Calculations with PBEsol in the unnamed plane-wave code are used to find the isotropic strain at which CsPbBr3 (cubic perovskite) has a band gap of 0.99 eV, within 0.02 eV. The set of permitted settings is limited to -3, -2.4, -1.8, -1.2, -0.6 and 0 %.

The search starts at 0 %, where the result is 1.43 eV.

With the first run at an end of the range and its value too high, only one direction is left to explore. The workflow continues with -1.8 %: 1.19 eV.

The linear estimate from the last two runs is about -3.30 %. The run at -3 %, the closest available setting, gives 1.00 eV.

The target of 0.99 eV is met within the tolerance after three runs.